Here is our question. At which share of Se replaced by Te does the band gap of MoSe2 (single layer) reach 1.515 eV, within 0.020 eV? We answer it with r2SCAN calculations in the unnamed code. Keep in mind that only a few settings are available. They are 0, 12.5, 62.5, 87.5 and 100 %.

Our starting point is 87.5 %. There the calculation gives 1.143 eV. The result is below the target. We do not yet know the direction to move. We try 62.5 % and get 1.245 eV. We are getting closer. To reach the target, we go further, to 12.5 %. This yields 1.461 eV. A linear estimate from the last two runs points to about 0 %. We cannot use that exact value. The closest setting is 0 %, and it gives 1.523 eV. That is what we wanted. The target of 1.515 eV is reached within the tolerance, and the search ends after four runs.